# Reaching a set minimum direct gap in Zn4CdS5 (R3m) by varying the strain along [0001] under uniaxial stress

Which strain along [0001] under uniaxial stress puts the minimum direct gap of Zn4CdS5 (R3m) at 1.41 eV, within 0.01 eV? Calculations with PBEsol in VASP 6.6.1 settle it. Runs are only available at -1, 0, +1 and +2 %.

The first run, at +1 %, gives 1.47 eV.
Too high. With one point the direction is unclear, so a second run at 0 % gives 1.53 eV.
The last two runs, joined by a straight line, put the target near +2.0 %. The closest available, +2 %, gives 1.41 eV.
Close enough to 1.41 eV, so that ends the search after three runs.